Calculations with PET-OMat-S in UPET 0.3.1 serve to determine the biaxial strain in the (0001) plane at which Rb2PtC2 (P-3m1) reaches a volume per atom of 27.90 Å³, within 0.10 Å³. The accessible settings are limited to -1.5, 0, +1.5 and +3 %, and no intermediate values can be run.

A first run at 0 % yields 27.12 Å³. Because stretching a crystal usually gives it more volume, a value that is too low indicates which side to search next. The choice is +3 %, giving 28.75 Å³. From a linear estimate through the last two runs, the target lies near +1.4 %. The run at +1.5 %, the closest available, gives 27.93 Å³. That result lies within the tolerance, so the search stops here after three runs.